SrZrO3 (Pnma): the strain along [010] under uniaxial stress that gives the wanted density

For SrZrO3 (Pnma), the strain along [010] under uniaxial stress giving a density of 5.358 g/cm³ (within 0.004 g/cm³) is determined by a series of rev-vdW-DF2 runs in CP2K 2026.2. No settings other than -1.5, -0.75, 0, +0.75 and +1.5 % were considered in the runs.

A first run at 0 % gives 5.335 g/cm³. It is known that stretching a crystal usually lowers its density. As the current value is too low, -1.5 % is run next and gives 5.373 g/cm³.

A linear estimate from the last two runs places the target at about -0.91 %, so the nearest available setting, -0.75 %, is used. It gives 5.357 g/cm³. With this, the tolerance is satisfied. In total, three runs were made.

The table below gives every run in the order performed.

| strain (%) | density (g/cm³) |
|---|---|
| 0 | 5.335 |
| -1.5 | 5.373 |
| -0.75 | 5.357 |